The question is which of 14 films with (100) faces has an ionisation energy of 6.258 eV, within 0.100 eV. The ionisation energy is calculated with PBEsol+D3(BJ) in SIESTA 5.4.2, for one candidate at a time. The crystal structures had been relaxed with PBEsol before these calculations.

Below, the band gap of each candidate is given. All values stem from earlier calculations.

```
candidate          crystal structure                     film  band gap (eV)
Al3GaInAs5(100)                 Imm2                    8.1 Å          0.925
Zn3Hg3Se4S2(100)                   –   11 Å, S at the surface          1.173
Al2O3(100)                      C2/m                   17.3 Å          4.217
GaInP2(100)                   Pmn2_1                    8.0 Å          1.303
Ag2GeS3(100)                  Cmc2_1                    5.8 Å          1.580
Al3SbAs2(100)                   Imm2                    8.3 Å          0.992
Ga2InSb2P(100)                 I-4m2                    4.3 Å          0.410
Zn3Hg3Te2Se4(100)                  –  11 Å, Te at the surface          0.668
NaAgO2(100)                     C2/m                    5.6 Å          0.647
Ga3As2P(100)                  Pmn2_1                    7.9 Å          1.060
AgAuTe(100)                     Cmcm                    8.8 Å          0.637
GaIn2P3(100)                   I-4m2                    4.0 Å          1.584
SnO2(100)                       I4/m                   16.0 Å          0.767
KCuS2(100)                      Cmcm                    5.4 Å          0.756
```

Earlier results for films with (100) faces show that those with a larger band gap mostly have a higher ionisation energy. This guides the choice.

Ga3As2P(100) is the first candidate. Its ionisation energy is 5.021 eV. This is too low. So the next candidate should have a larger band gap. It is GaIn2P3(100), with a band gap of 1.584 eV. It gives 5.228 eV. On a straight line through the last two points, the target lies at a band gap of about 4.191 eV. Al2O3(100), with 4.217 eV, is nearest among those left. Its result is 6.949 eV. No crystal met the target. The search rule and the computed values together suggest a band gap of 1.584 eV to 4.217 eV. Every untried candidate lies outside this range. In total, three runs were made. The closest result was 6.949 eV, obtained for Al2O3(100).